The question is which of the 11 crystals of space group Cm reaches a mean nearest-neighbour distance of 2.5927 Å within 0.0200 Å. Each candidate gets its own calculation with rev-vdW-DF2 in Quantum ESPRESSO.

The candidates and their known mean atomic mass are as follows:

```
candidate     mean atomic mass (u)
Mo4Te5Se3                   104.89
Mo4Te5Se2S                  100.98
BaSn3O4                      69.68
Cd2Si2P3I3                   75.46
GaInS2                       62.17
GaInTe2                     109.94
Sc6Sn3Te11Se                100.40
Bi2Sb2Te3S3                 114.05
GaInSe2                      85.62
Mo4Te5SeS2                   97.07
WSeS                         98.29
```

In crystals of space group Cm, mean atomic mass and mean nearest-neighbour distance mostly rise together, according to earlier results. So a higher mean atomic mass points to a larger mean nearest-neighbour distance. This guides the choice. The first calculation, for Sc6Sn3Te11Se, gives 2.9096 Å. The value is too high. So the next pick is Cd2Si2P3I3, whose mean atomic mass is lower, at 75.46 u. It gives 2.5957 Å. This crystal is the one sought. No further candidates need checking.